To see where the maximum zone-centre phonon frequency without LO shift of In4CuAg (I422) comes to 158 cm⁻¹ within 1 cm⁻¹, I varied the strain along [001] under uniaxial stress and calculated each case with PET-MAD-S 1.6 in UPET 0.3.1. The settings available to me are 0, +1, +2 and +3 %, and nothing in between.

At +2 %, the first result was 162 cm⁻¹.

The value was above the target. Since a single run doesn't show the direction, I made a second one at 0 %, which gave 174 cm⁻¹.

The last two runs, joined by a straight line, point to about +2.7 %. I went with +3 %, the closest I could do, which gave 158 cm⁻¹.

This is close enough to 158 cm⁻¹, and the search ended with that run.